Locating a desired lattice parameter a among crystals with the half-Heusler structure

The aim was to identify which of 11 crystals with the half-Heusler structure had a lattice parameter a of 6.1980 Å within 0.0500 Å. Candidates were calculated one after the other with LDA in VASP.

The table below gives the known mean atomic mass of each candidate.

\begin{tabular}{lr}
\hline
candidate & mean atomic mass (u) \\
\hline
HfRhP & 104 \\
LiCdN & 44 \\
NbNiSi & 60 \\
LiZnN & 29 \\
LiHgN & 74 \\
HfRhSb & 134 \\
LiZnP & 34 \\
LaPtBi & 181 \\
CsKO & 63 \\
PtSiC & 78 \\
PtMoSi & 106 \\
\hline
\end{tabular}

Candidates were chosen according to earlier findings for crystals with the half-Heusler structure, in which a higher mean atomic mass mostly accompanied a larger lattice parameter a.

1. The first candidate was NbNiSi, with a calculated lattice parameter a of 5.5781 Å.
2. As the result was too low, PtMoSi followed, with a higher mean atomic mass of 106 u. It gave 5.8421 Å.
3. A linear estimate based on the last two results gave a mean atomic mass of about 168 u. The candidate LaPtBi, with 181 u, was closest and resulted in 6.8205 Å.
4. Drawing a straight line through the last two results gave an estimated mean atomic mass of about 133 u. The closest remaining candidate was HfRhSb, with 134 u, which gave 6.1868 Å.

The result met the target of 6.1980 Å within the tolerance, and this crystal was taken as the one sought.